Setting the strain along [001] under uniaxial stress for a given band gap of ZrSi2Ge4SnO16 (Cm)

For ZrSi2Ge4SnO16 (Cm), the strain along [001] under uniaxial stress is to be found at which the band gap comes to 2.889 eV, with a tolerance of 0.007 eV. The runs are done with r2SCAN in VASP. Only the settings -2.4, -1.6, -0.8 and 0 % can be used for the runs.

The search is started at 0 %, where 2.852 eV results. Too low a value was returned by the first run, made at an extreme setting. This left settings on a single side, of which −1.6 % was taken next. It gave 2.938 eV. About −0.69 % is obtained as a linear estimate from the last two runs. −0.8 % is the nearest setting available, and 2.893 eV is found there. This result is accepted, as it falls within the tolerance of the target. The search required three runs.